Finding the pressure that gives Cs2TeI6 (Fm-3m) a wanted minimum direct gap

We want the minimum direct gap of Cs2TeI6 (Fm-3m) to come to 2.38 eV, within 0.02 eV, by changing the pressure. Calculations with GLLB-SC in GPAW show when it does. All structures had first been relaxed with a separate method, r2SCAN. Only the settings 0, 0.5, 1, 1.5 and 2 GPa are available for runs.

At 0.5 GPa, the first result is 2.56 eV.

That is too high, and one run does not show which way to go, so we try 1 GPa. It gives 2.46 eV.

A linear estimate from the last two runs points to about 1.40 GPa, so we run at 1.5 GPa, the closest setting, and get 2.39 eV.

That is close enough to the target of 2.38 eV, and we are done after three runs.

The runs described above appear below in the same order as they were made.

\begin{tabular}{lr}
\hline
pressure (GPa) & minimum direct gap (eV) \\
\hline
0.5 & 2.56 \\
1 & 2.46 \\
1.5 & 2.39 \\
\hline
\end{tabular}